**Target formation energy: a search among crystals that contain titanium**

Target: a formation energy of -1.802 eV/atom, within 0.100 eV/atom, among 10 crystals that contain titanium. Candidates are calculated sequentially with PBEsol in VASP.

The mean nearest-neighbour distance of each candidate is known from earlier calculations and is listed below.

```json
[
  {"candidate": "Ti3Mo3Si4", "structure": "Amm2", "mean nearest-neighbour distance (Å)": 2.49},
  {"candidate": "Ti2Pb3O7", "structure": "I4/mmm", "mean nearest-neighbour distance (Å)": 2.12},
  {"candidate": "Hf2TiSiO8", "structure": "I-4m2", "mean nearest-neighbour distance (Å)": 1.78},
  {"candidate": "TiTa2NbCo8", "structure": "P3m1", "mean nearest-neighbour distance (Å)": 2.46},
  {"candidate": "TiMoC2", "structure": "P-3m1", "mean nearest-neighbour distance (Å)": 2.19},
  {"candidate": "TiWMoSi6", "structure": "Fmm2", "mean nearest-neighbour distance (Å)": 2.61},
  {"candidate": "NaLiTi2O4", "structure": "C2/m", "mean nearest-neighbour distance (Å)": 2.08},
  {"candidate": "Ti2TaVMo2", "structure": "Imm2", "mean nearest-neighbour distance (Å)": 2.69},
  {"candidate": "TiNbAl6", "structure": "Cmmm", "mean nearest-neighbour distance (Å)": 2.69},
  {"candidate": "Ti2Nb2CoRu3", "structure": "Fmmm", "mean nearest-neighbour distance (Å)": 2.66}
]
```

Earlier results for crystals that contain titanium show that those with a larger mean nearest-neighbour distance mostly have a higher formation energy, and this guides the choice of the next candidate. First, Ti2TaVMo2 is calculated, giving 0.098 eV/atom. As the value exceeds the target, a crystal with a smaller mean nearest-neighbour distance is chosen next. This is NaLiTi2O4, at 2.08 Å, and the result is -2.625 eV/atom. A linear estimate from the last two results suggests a mean nearest-neighbour distance of roughly 2.26 Å. The nearest remaining candidate is TiMoC2, at 2.19 Å, which yields -0.228 eV/atom. A straight line through the last two results puts the target at a mean nearest-neighbour distance of about 2.12 Å. Of the remaining candidates, Ti2Pb3O7 comes closest (2.12 Å), and it gives -2.162 eV/atom. The search ends here without a match. On the basis of the results so far and the rule guiding the search, the wanted crystal should have a mean nearest-neighbour distance between 2.12 Å and 2.19 Å, but none of the candidates not yet calculated falls in that range. The closest result was that of Ti2Pb3O7, at -2.162 eV/atom.